I tried to determine the pressure at which Zn4SeS3 (P3m1) reaches a density of 4.60 g/cm³, allowing a deviation of 0.01 g/cm³. All runs were done with Stillinger-Weber in LAMMPS. Runs were possible only at 0, 1.5, 3 and 4.5 GPa, so I had to choose from these values.

The first calculation was at 0 GPa, and the result was 4.40 g/cm³. The value so far was too low. Since pressure raises the density, I moved to 3 GPa, which gave 4.54 g/cm³. From a linear estimate based on the last two runs, the target should be at about 4.3 GPa. I ran the closest available setting, 4.5 GPa, and got 4.60 g/cm³. That is close enough to the target of 4.60 g/cm³, and the search ended after three runs.